The aim is to find the strain along [100] under uniaxial stress at which the transverse strain of ZrHf2NbO8 (Pmm2) equals -0.39 % to within 0.05 %. Calculations were performed with PBE in Quantum ESPRESSO. The computed settings are restricted to -1.5, -0.75, +0.75 and +1.5 %.

At -0.75 %, the first calculation yields 0.26 %. It is known that a crystal that is stretched in one direction usually shrinks across it. As the value so far is too high, the next run used +1.5 % and yielded -0.48 %. Since the results at -0.75 % and +1.5 % bracket the target, +0.75 % was chosen next. It gives -0.25 %. The results at the neighbouring settings +0.75 % and +1.5 % enclose the target of -0.39 %, and both miss it by more than the tolerance. The closest value, -0.48 %, belongs to +1.5 %. Linear interpolation places the target near +1.21 %.